We want to find, among 9 crystals of space group Cm, one with a formation energy of -1.432 eV/atom (within 0.030 eV/atom). Each candidate is calculated in turn using r2SCAN+rVV10 in VASP 6.6.1. From earlier calculations, the volume per atom of each candidate is already known:

\begin{tabular}{lr}
\hline
candidate & volume per atom (Å³) \\
\hline
ZrSn2Se3S3 & 24.87 \\
Bi3SbTeSe3S2 & 28.63 \\
HfSn2Se3S3 & 24.64 \\
W3Te5S & 24.95 \\
Y3Sc2Ga3N8 & 12.66 \\
MoSn2Se3S3 & 23.71 \\
Mo4Te5Se3 & 23.88 \\
MgZn2CdSeS3 & 22.24 \\
TiSn2Se3S3 & 23.71 \\
\hline
\end{tabular}

Earlier results show that, for crystals of space group Cm, those with a larger volume per atom mostly have a higher formation energy. The choice of candidates follows this.

The first candidate, HfSn2Se3S3, gives -0.867 eV/atom. The value is above the target. A crystal with a smaller volume per atom is needed, so I took MgZn2CdSeS3 (volume per atom of 22.24 Å³), and it gives -1.064 eV/atom. Since the result is too high, I moved to a crystal with a smaller volume per atom, namely Y3Sc2Ga3N8 (12.66 Å³), which gives -1.415 eV/atom. That is within tolerance, so this crystal is the answer to the search.